The task is to find which of 10 crystals of space group R3 has a density of 6.6 g/cm³, to within 0.3 g/cm³. Calculations with PET-OMat-S in UPET 0.3.1 give the density of one candidate at a time. Each candidate's mean atomic mass is known in advance, as the following table shows.

```
candidate	mean atomic mass (u)
HfTiCd2O6	54.72
MnCrIr6Si8	92.81
IrRu3Ge4	98.24
BaHfAl2O6	46.58
V3CrO6	30.08
MnAlBi2O6	59.59
NaTiSnBiO6	49.45
TiV2RuO6	34.68
ZrHfMo4N6	61.46
LiNbMoO6	32.42
```

For crystals of space group R3, earlier results link a higher mean atomic mass to a higher density in most cases, and the search relies on this link. For the first candidate, MnAlBi2O6, the calculation gives 8.2 g/cm³. To bring the result down, the next candidate is NaTiSnBiO6, whose mean atomic mass of 49.45 u is lower. It gives 6.5 g/cm³. This meets the target of 6.6 g/cm³, so this crystal is the one sought.